**HfTe2 (CdI2 type): dependence of the c-axis product of resistivity and mean free path on pressure**

The aim is to find the pressure at which the c-axis product of resistivity and mean free path of HfTe2 (CdI2 type) equals 48.29 ×10⁻¹⁶ Ω m² to within 2.00 ×10⁻¹⁶ Ω m². Calculations were performed with PBE+D3(BJ) in VASP. Within this data set, the setting takes the values 0, 2, 4, 6 and 8 GPa only.

The search starts at 0 GPa, with a result of 78.25 ×10⁻¹⁶ Ω m². A value that is too high at the very end of the range leaves only the settings on one side to be tried, and the search accordingly moved to 2 GPa, where the result was 64.55 ×10⁻¹⁶ Ω m². The last two results, connected by a straight line, meet the target at about 4.4 GPa. At 4 GPa, the closest available setting, the result is 56.80 ×10⁻¹⁶ Ω m². A linear estimate based on the last two runs gives about 6.2 GPa. Of the available settings, 6 GPa is closest. It yields 53.44 ×10⁻¹⁶ Ω m². A straight line through the last two runs reaches the target at about 9.1 GPa. The nearest available setting is 8 GPa, which gives 47.47 ×10⁻¹⁶ Ω m². This meets the target within the tolerance, so the search terminates.